Objective: find the pressure at which the lattice parameter c of Al3NiPt (P3m1) reaches 4.92 Å within 0.01 Å. Each run is a PBEsol calculation in VASP 6.6.1. Runs are available only at the following settings: 0, 4, 8, 12 and 16 GPa.

First run: setting 0 GPa, result 5.04 Å. The current result is too high. It is known that pressure usually shortens the lattice parameters. Accordingly, 4 GPa is chosen next. Result: 5.00 Å. A straight line through the two most recent results crosses the target at approximately 12.0 GPa. Calculated at 12 GPa: 4.94 Å. The last two results, joined by a straight line, put the target near 14.7 GPa. The run is made at 16 GPa, the closest available setting, and gives 4.92 Å. This value lies within the tolerance around the target of 4.92 Å, so the search stops here.